A search of crystals that contain hydrogen by formation energy

The question is which of 12 crystals that contain hydrogen has a formation energy of -1.1277 eV/atom, within 0.0700 eV/atom. I calculated the formation energy for one candidate at a time, with MACE-MPA-0 in MACE 0.3.16. Here is the mean nearest-neighbour distance of each candidate, taken from earlier calculations.

```
candidate  structure  mean nearest-neighbour distance (Å)
KLiTe2H2          Pm                                 2.04
HgSnH2O4      Pmc2_1                                 1.46
Cs2KScH6       Fm-3m                                 2.34
KNaTe2H2          Pm                                 2.14
CdSiH2O4          Pm                                 1.40
CdGeH2O4          Pm                                 1.42
KP2HO6           R32                                 1.79
TaNbH2O6          R3                                 1.59
LaCeH6          R-3m                                 2.34
Zn2AsHO5         P-1                                 1.62
DyH3O3        P6_3/m                                 1.18
AlHO2           Pa-3                                 1.38
```

Among crystals that contain hydrogen, a larger mean nearest-neighbour distance mostly goes with a higher formation energy. That is what earlier results show. It guided my choice here.

The first candidate is TaNbH2O6. Its formation energy comes out as -2.0894 eV/atom. Too low, so I picked KNaTe2H2, whose mean nearest-neighbour distance is larger at 2.14 Å. Its result is -0.4820 eV/atom. Joining the last two results with a straight line, the target falls at a mean nearest-neighbour distance of about 1.92 Å. Of the remaining crystals, KLiTe2H2 is closest, at 2.04 Å. It gives -0.4974 eV/atom. The result is above the target. I moved to a crystal with a smaller mean nearest-neighbour distance, Zn2AsHO5 with 1.62 Å. It comes out at -1.4806 eV/atom. A straight line through the last two points suggests a mean nearest-neighbour distance of about 1.77 Å. So I took KP2HO6, at 1.79 Å, the closest remaining match. That gives -1.0790 eV/atom. That matches the target of -1.1277 eV/atom. The search ends with this crystal, after five runs.